Candidates are calculated one after another until one has a band gap of 5.606 eV, within 0.100 eV. The pool holds 10 crystals that contain chlorine. The method is TPSS in Quantum ESPRESSO 7.5. The structures used here come from an earlier relaxation with r2SCAN. The following table lists each candidate with its mean atomic mass.

| candidate | structure | mean atomic mass (u) |
|---|---|---|
| Ca4Cl5F3 | P-43m | 32.9 |
| LiCl | rock salt | 21.2 |
| Rb2ZrCl6 | Fm-3m | 52.8 |
| Li5PS4Cl2 | Amm2 | 22.1 |
| CsCu2Cl3 | Cmcm | 61.1 |
| KNaCl2 | P4/mmm | 33.2 |
| CsCuCl2 | Cmcm | 66.8 |
| CaBrCl | P2/m | 51.8 |
| CsRbNaYCl6 | F-43m | 54.3 |
| CsCdCl3 | cubic perovskite | 70.3 |

For crystals that contain chlorine, the mean atomic mass and the band gap tend to move in opposite directions. A higher mean atomic mass usually means a smaller band gap. The search uses this pattern. The first candidate is KNaCl2. Its band gap comes out as 5.210 eV. This is below the target. The next candidate should have a lower mean atomic mass. The choice is Ca4Cl5F3 (32.9 u), which gives 5.630 eV. This is the crystal sought. The search stops after two runs.